The task is to pick from 15 crystals that contain indium one whose formation energy is -1.21 eV/atom, to within 0.10 eV/atom. I run PBEsol calculations in VASP 6.6.1 for one candidate after another.

For each candidate I already know the volume per atom from earlier calculations:

| candidate | structure | volume per atom (Å³) |
|---|---|---|
| Al2InAs2P | I-4m2 | 23.6 |
| Ti2In | I4/mmm | 18.1 |
| ZnInGe | half-Heusler | 22.0 |
| YInO3 | R3c | 13.5 |
| AgInTe2 | P-4m2 | 33.0 |
| InAg2Sb | P-6m2 | 22.4 |
| Sc2GaInS6 | R3 | 20.3 |
| Y2Sc3InN6 | P3m1 | 12.4 |
| In4Sb2AsP | P222 | 30.6 |
| LaInO3 | R-3c | 13.9 |
| Sc2AlInS6 | R3 | 20.0 |
| In7Sb4P3 | R3m | 30.5 |
| Sc2AlInN4 | Cm | 10.9 |
| Al4In2PN5 | P3m1 | 13.5 |
| Al2Ga3InAs5P | Cm | 23.2 |

Among crystals that contain indium, a larger volume per atom has mostly gone with a higher formation energy in earlier results, and this guides my choice.

1. For In7Sb4P3, my first candidate, I obtain -0.07 eV/atom.
2. The value is too high, so the next candidate is ZnInGe, with a smaller volume per atom of 22.0 Å³. It yields 0.19 eV/atom.
3. Contrary to the rule of thumb, ZnInGe brings me further from the target. I note that the volume per atom is not all that counts and carry on. To bring the value down I need a smaller volume per atom, so I calculate Y2Sc3InN6 (12.4 Å³) and find -1.61 eV/atom.
4. Linear estimate: a volume per atom of about 14.5 Å³. Among the remaining crystals LaInO3 is closest, with 13.9 Å³, and I find -2.57 eV/atom.
5. The value for LaInO3 moved the wrong way. The volume per atom is clearly not the only thing that counts, and I continue. To bring the value up I need a larger volume per atom, so I calculate Sc2GaInS6 (20.3 Å³) and find -1.21 eV/atom.

The result is within the tolerance, so this is the crystal I wanted.